The task is to find, among 15 crystals of three elements, a crystal with a volume per atom of 26.3 Å³, to within 0.7 Å³. Each candidate is calculated separately with PET-OMat-S+D3(BJ) in UPET 0.3.1. The mean atomic mass is already known for every candidate. It is listed below.

```
candidate         mean atomic mass (u)
KAgBr2 (Pmmn)                    76.69
CdSnO2 (P4/nmm)                  65.78
TaBiC2 (R3m)                    103.49
K3PCl6 (Fm-3m)                   36.10
HfVO4 (P2_1)                     48.90
ZrHfS4 (P3m1)                    66.33
HfSnO4 (Cmmm)                    60.20
Hg2TeSe (P3m1)                  151.94
CsCu2Cl3 (Cmcm)                  61.06
Ga2AsP (Pmn2_1)                  61.34
Sb6Te8Se (Cm)                   122.02
Al3InAs4 (P-43m)                 61.93
SiGe2Sn (Cm)                     73.01
Hg3TeS2 (C2)                    132.25
AlCuTe2 (I-42d)                  86.43
```

We can make use of earlier results for crystals of three elements. In those, the mean atomic mass and the volume per atom mostly rise together, so a higher mean atomic mass points to a larger volume per atom.

We start the search with ZrHfS4 and obtain 21.9 Å³. We are below the target, so the next crystal should have a higher mean atomic mass. AlCuTe2 fits, with 86.43 u, and gives 26.8 Å³. This is within the tolerance of the target, so this crystal is the one we were looking for.